On the biaxial strain in the (001) plane required for a given mean nearest-neighbour distance of Si7GeSn4 (Pm)

The aim was a mean nearest-neighbour distance of 2.4212 Å for Si7GeSn4 (Pm), to within 0.0020 Å, by adjusting the biaxial strain in the (001) plane. The calculations used PET-OMAD-S in UPET. Calculations can only be run at the following settings: -3, -2, -1 and 0 %.

At 0 %, the calculation gives 2.4305 Å. Because stretching a crystal usually moves its atoms apart, and the current value is too high, the appropriate next step is -1 %. The run there gives 2.4200 Å. This meets the target within the tolerance. The search is complete after two runs.